At which strain along [0001] under uniaxial stress does AlB2P3 (P3m1) reach a volume per atom of 14.145 Å³, within 0.007 Å³? I worked this out with PET-OMAD-S calculations in UPET 0.3.1. Runs are possible at -1, -0.5, 0, +0.5 and +1 % and at no setting in between.

At 0 %, the first result was 14.180 Å³. With the current value too high, and given that stretching a crystal usually gives it more volume, the sensible next step was -1 %. It produced 14.111 Å³. Going by a straight line through the last two points, about -0.51 % should hit the target. The nearest setting, -0.5 %, gave 14.147 Å³. That was close enough, so the search ended after three runs.